Question: at which pressure does the density of Na2Bi2SO3 (Imm2) reach 5.956 g/cm³, within 0.020 g/cm³? We answer this with PBE calculations in VASP 6.6.1. Runs can be done at 0, 1, 2 and 4 GPa and nowhere else. Any answer has to come from one of these settings.

The first run, at 0 GPa, gives 5.476 g/cm³. The last result is too low. The relevant physics is that pressure raises the density. 1 GPa lies on the side this suggests. Its result is 5.625 g/cm³. A straight line through the last two runs reaches the target at about 3.2 GPa. The nearest available setting is 4 GPa, which gives 5.955 g/cm³. This value is close enough to the target of 5.956 g/cm³. The search took three runs.